The search concerned ZnSb (Pbca): at which pressure would its lattice parameter b be 7.59 Å, within 0.01 Å? It was carried out with PET-OMat-S in UPET. No settings other than 0, 2, 4, 6 and 8 GPa could be used for the runs.

At 0 GPa, the first calculation yielded 7.85 Å. The value obtained so far was too high. Since pressure usually shortens the lattice parameters, the next run used 2 GPa, which gave 7.76 Å. A linear estimate from the last two runs placed the target near 5.8 GPa. The run was made at the nearest available setting, 6 GPa, and gave 7.64 Å. A straight line through the two most recent runs met the target at roughly 7.7 GPa. Since 8 GPa was the nearest available setting, it was taken next. It gave 7.59 Å. This lay within the tolerance of the target, and the search ended there after four runs.